The task was to identify, among 10 crystals that contain aluminium, a crystal with a band gap of 0.57 eV ± 0.10 eV. I calculated candidates one by one using LDA in GPAW. The geometries come from a prior relaxation with PBEsol.

The candidates and their known mean atomic mass are as follows.

| candidate | structure | mean atomic mass (u) |
|---|---|---|
| Ti3Al | P6_3/mmc | 42.65 |
| AlIn5Sb4As2 | Cm | 103.16 |
| AlIn5As3P3 | P3m1 | 76.56 |
| AlCo4 | R-3m | 52.54 |
| YScAlN3 | Imm2 | 33.81 |
| Al2SbAs | P-4m2 | 62.66 |
| AlInO3 | R32 | 37.96 |
| Al4SiSnO10 | Amm2 | 25.92 |
| AlGa2InO6 | R3 | 37.72 |
| YAlSe3 | R-3c | 70.56 |

Earlier results for crystals that contain aluminium show that those with a higher mean atomic mass mostly have a smaller band gap. I use this to guide the choice.

I started with AlGa2InO6 and obtained 2.65 eV. Since the value exceeds the target, I took AlIn5As3P3, whose mean atomic mass is higher at 76.56 u. The result was 0.17 eV. The two latest results, joined by a straight line, point to a mean atomic mass of roughly 70.30 u. I chose YAlSe3, whose mean atomic mass of 70.56 u is closest, and got 0.65 eV. This is the crystal the search was meant to find, and no further candidates need checking.